**Finding the pressure that gives LaYIn2O6 (P3m1) a chosen volume per atom**

For LaYIn2O6 (P3m1), we want the pressure that gives a volume per atom of 12.63 Å³ within 0.04 Å³. Calculations with PBEsol in Quantum ESPRESSO settle this. Only the settings 0, 3, 6 and 9 GPa are available for runs.

The search begins with a run at 0 GPa, which gives 13.35 Å³.
Our value is too high. It is known that pressure lowers the volume per atom. Following that, we try 6 GPa and obtain 12.82 Å³.
A straight line through the last two runs reaches the target at about 8.2 GPa. The nearest available setting is 9 GPa, which gives 12.60 Å³.
That is within the tolerance, which ends the search after three runs.